The band gap of BP (wurtzite) as a function of the thickness of a film with (10-10) faces

This section asks which thickness of a film with (10-10) faces gives BP (wurtzite) a band gap of 0.390 eV, within 0.010 eV. Each run is a PBEsol calculation in VASP 6.6.1. The calculations are limited to a fixed set of settings, namely 8.3, 11, 13.8 and 16.5 Å.

The first run, at 8.3 Å, gives 0.603 eV.

Next came 13.8 Å, which gave 0.387 eV. It was chosen because the first run, made at the outermost setting, had produced a value that was too high, leaving only the settings on one side. That is within the tolerance, so the search stops here.